**Strain along [010] under uniaxial stress at which Cs2Tl2Br3Cl3 (Fmm2) attains the wanted band gap**

Sought is the strain along [010] under uniaxial stress at which Cs2Tl2Br3Cl3 (Fmm2) has a band gap of 0.791 eV, within 0.010 eV. Calculations with r2SCAN+D4 in VASP 6.6.1 are used. All structures had been relaxed with r2SCAN before the values were calculated. Only -1.6, -0.8, 0, +0.8 and +1.6 % are supported as settings for new runs.

The calculation at +1.6 % yields 0.953 eV. With the end of the range already tried and found too high, the remaining settings all lay on one side. Of these, +0.8 % was chosen next. It gave 0.925 eV. Continuing in the same direction, a run at 0 % gives 0.863 eV. A linear estimate from the last two runs puts the target near −0.93 %. At −0.8 %, the closest setting available, 0.793 eV is obtained. This result lies within the tolerance of the target value, so no further runs were made.

All runs described above are listed below in the order in which they were made.

```
strain (%)  band gap (eV)
1.6                 0.953
0.8                 0.925
0                   0.863
−0.8                0.793
```